**Finding the share of Se replaced by Te that gives ZnHgSeS (P3m1) a chosen band gap**

The question is what share of Se replaced by Te brings the band gap of ZnHgSeS (P3m1) to 1.024 eV, give or take 0.030 eV. It is settled by HSE06 calculations in VASP 6.6.1. Crystal structures were relaxed with PBE before these calculations. The available settings are 0, 25, 75 and 100 %, and no others.

The search begins at 75 %, which gives 0.657 eV. This falls short, but a single run gives no direction. A second run, at 25 %, gives 1.017 eV. This is close enough, and the search ends.